Which of 8 crystals of two elements had a degree of spin polarisation near the Fermi level of 98.1 %, within 2.0 %? We calculated one candidate after another with PBE in GPAW 26.7.0.

Earlier calculations had given the mean nearest-neighbour distance for every candidate, as listed below.

```
candidate	mean nearest-neighbour distance (Å)
Co3Cu2 (P-3m1)	2.3568
NiCu (R-3m)	2.5167
VSn2 (P6_422)	2.8927
Fe2Co (Cmme)	2.4531
CoCu (Cmmm)	2.4522
VO2 (P4_2/mnm)	1.9305
MnFe3 (P2/m)	2.4331
FePt (WC type)	2.6960
```

Among crystals of two elements, earlier results had shown that the degree of spin polarisation near the Fermi level was mostly lower where the mean nearest-neighbour distance was larger. We used this to pick candidates. The first candidate was MnFe3, with a degree of spin polarisation near the Fermi level of 46.9 %. This was too low, so the next candidate had a smaller mean nearest-neighbour distance: VO2, at 1.9305 Å. It gave 97.3 %. The target of 98.1 % was met by VO2, which gave 97.3 %.